I want to find the strain along [001] under uniaxial stress at which ScGeBiTe4 (I-4m2) has a volume per atom of 30.91 Å³, to within 0.04 Å³. The runs use PBEsol in the unnamed plane-wave code. Runs are possible only at the following settings: 0, +1, +2 and +3 %.

First run: at 0 %, the value is 30.66 Å³.

The value so far is too low. Since stretching a crystal usually gives it more volume, the next run moves to +2 %, which gives 31.20 Å³.

From the last two runs, a linear estimate gives +0.9 %. The closest setting available is +1 %, and it gives 30.93 Å³.

This meets the target of 30.91 Å³ within the tolerance, which ends the search.

The runs described so far are listed below in the order in which they were done.

```
strain (%),volume per atom (Å³)
0,30.66
2,31.20
1,30.93
```